**Worked example: finding the strain along [010] under uniaxial stress at which ZnSiO3 (C2/m) reaches a chosen minimum direct gap**

In this exercise we ask at which strain along [010] under uniaxial stress the minimum direct gap of ZnSiO3 (C2/m) reaches 5.168 eV, within 0.006 eV. We answer it with GLLB-SC calculations in GPAW. All crystal structures were first relaxed with PBEsol, and the calculations were then done on those structures. The available settings are limited to -2.25, -1.5, -0.75 and 0 %.

As a starting point we take 0 %, which gives 5.238 eV. We began at one end of the range and got a value above the target. The search can only continue in one direction now. Trying -1.5 % gives 5.164 eV. We are within the tolerance now, and the search stops. Interpolated between the calculated points, the exact value of 5.168 eV falls near -1.419 %.